This section describes a search for the pressure that brings the lattice parameter a of BAsO4 (I-4) to 4.37 Å, within a tolerance of 0.02 Å. All runs used LDA in VASP. Only the settings 0, 2.5, 5 and 10 GPa are accessible in these calculations.

We started at 0 GPa, which gives 4.45 Å. At this point the value is too high. It is known that pressure usually shortens the lattice parameters. Following this, we chose 5 GPa, which gives 4.27 Å. A straight line through the last two runs reaches the target at about 2.2 GPa. The nearest available setting is 2.5 GPa, which gives 4.36 Å. With this, the target of 4.37 Å is met within the tolerance, and the search is finished after three runs.